For MgZnF4 (P-42_1m), the minimum direct gap depends on the biaxial strain in the (001) plane. This search finds the biaxial strain in the (001) plane that gives a minimum direct gap of 4.980 eV, within 0.010 eV. The calculations are done with PBE in Quantum ESPRESSO. Only the settings 0, +1, +2 and +3 % are available for runs.

Run one uses 0 %. It yields 5.042 eV. An extreme setting was used first. Its result is too high. This leaves the settings on one side only. The workflow selects +2 % from them and obtains 4.911 eV. A straight line through the last two runs reaches the target at about +0.9 %. The nearest available setting is +1 %. The run at +1 % gives 4.977 eV. The result matches the target of 4.980 eV within the tolerance. No further runs are needed.